At which thickness of a film with (0001) faces does the mean nearest-neighbour distance of TaSi2 (P6_422) come to 2.5565 Å, within 0.0002 Å? Calculations with PET-MAD-S 1.6 in UPET 0.3.1 give the answer. Calculations are available only at the following settings: 4.4, 6.6, 8.7 and 10.9 Å.

A first calculation at 8.7 Å yields 2.5558 Å. Too low. Since one point says nothing about the direction, we make a second run at 4.4 Å, which gives 2.5343 Å.

Wrong direction. The next run is on the other side, at 10.9 Å, and gives 2.5564 Å. That is close enough to the target of 2.5565 Å, and the search ends after three runs.